### Matching a wanted mean nearest-neighbour distance within crystals of space group I4/mmm

Among 8 crystals of space group I4/mmm, one with a mean nearest-neighbour distance of 2.231 Å, within 0.030 Å, is sought. Calculations use SevenNet-l3i5 in SevenNet 0.13.0, for one candidate at a time.

The mean atomic mass of each candidate is already known. The table lists it.

```
candidate,mean atomic mass (u)
Ga2BC2,35
Mg2SiO4,20
Al4CuMo,45
Ti5In2CoN2,56
SrLi2Nb2O7,33
Mg2ScPO2,26
Pt2Ru3,139
Ca2ZnN2,35
```

The choice follows a trend seen in earlier results for crystals of space group I4/mmm. Those with a higher mean atomic mass mostly have a larger mean nearest-neighbour distance.

The first candidate is SrLi2Nb2O7. Its mean nearest-neighbour distance comes out at 2.063 Å.

This lies below the target. We therefore try Ti5In2CoN2, whose mean atomic mass is higher, at 56 u. Its result is 2.226 Å.

This is the crystal that was sought.